I want to find the thickness of a film with (110) faces at which CdCN2 (I-42d) has an electron affinity of 3.67 eV, within 0.02 eV. For this, I run r2SCAN+D3(BJ) calculations in VASP. I took the crystal structures from a previous relaxation with PBEsol. The set of settings I can compute is fixed to 3.4, 6.9, 10.3 and 13.8 Å, and no other setting can be checked.

I begin with a run at 6.9 Å and obtain 3.28 eV.

This is too low. With only one run, I cannot tell which way to go, so I try 3.4 Å next. It gives 2.69 eV.

I reverse the direction and run at 10.3 Å. It yields 3.60 eV.

The last step went the right way, but not far enough. I go on to 13.8 Å and obtain 3.66 eV.

This is close enough to 3.67 eV, so no further run is needed.